Matching a chosen transverse speed of sound within crystals that contain zirconium

A transverse speed of sound of 4.45 km/s, to within 0.07 km/s, is wanted from among 15 crystals that contain zirconium. The transverse speed of sound is worked out in VASP 6.6.1 with PBEsol, one crystal at a time.

The table lists the volume per atom for each candidate, taken from earlier calculations.

```
candidate     structure  volume per atom (Å³)
Zr3Tl             Pm-3n                 21.77
Zr2CO            P4/mmm                 12.21
Ba2ZrHfO6         Fm-3m                 14.44
ZrPtSi     half-Heusler                 18.65
Zr2HfNbN4         P-6m2                 11.31
ZrNiSi4            R-3m                 15.43
ZrNb2B6            R-3m                  9.40
ZrHfCN           P4/mmm                 12.02
ZrTaN2            P-3m1                 11.38
Ba2ZrTaO6         Fm-3m                 14.16
ZrZn2Ga          P4/mmm                 16.06
ZrTiC               R3m                 14.75
ZrVB2            P4/mmm                 11.95
ZrCoGe2          P4/nmm                 15.63
ZrNF       half-Heusler                 11.40
```

Earlier results suggest a rule for crystals that contain zirconium. Those with a larger volume per atom mostly show a lower transverse speed of sound, and the next candidate is picked accordingly. The first candidate is Ba2ZrHfO6, with a transverse speed of sound of 3.77 km/s. Since the value is too low, ZrHfCN is chosen for its smaller volume per atom of 12.02 Å³. Its result is 4.37 km/s. Joining the last two points with a straight line gives a volume per atom near 11.70 Å³. ZrVB2, with 11.95 Å³, is nearest among the rest and gives 4.45 km/s. This is the crystal that was looked for, so the search ends here.